A maximum atomic spin moment of 1.169 μB, with a tolerance of 0.070 μB, is to be found among 9 elemental crystals. Each candidate is calculated separately with PBEsol in the unnamed plane-wave code. Values of mean nearest-neighbour distance known from earlier calculations are listed below for each candidate:

```
candidate	structure	mean nearest-neighbour distance (Å)
Co	Fd-3m	2.3980
Ni	hcp	2.4448
Fe	bcc	2.4145
Er	hcp	3.5035
Mn	bcc	2.3805
Gd	hcp	3.5142
Fe	I4/mmm	2.3933
Ni	R-3m	2.4470
Co	P6_3/mmc	2.4437
```

Previous results on elemental crystals were used as a guide. For these, a larger mean nearest-neighbour distance has mostly been accompanied by a larger maximum atomic spin moment.

Gd was calculated first and gives 7.344 μB. Too high a value is obtained, so the search moves to a smaller mean nearest-neighbour distance. Fe (I4/mmm), at 2.3933 Å, gives 1.209 μB. Fe (I4/mmm) meets the target with 1.209 μB, after two runs.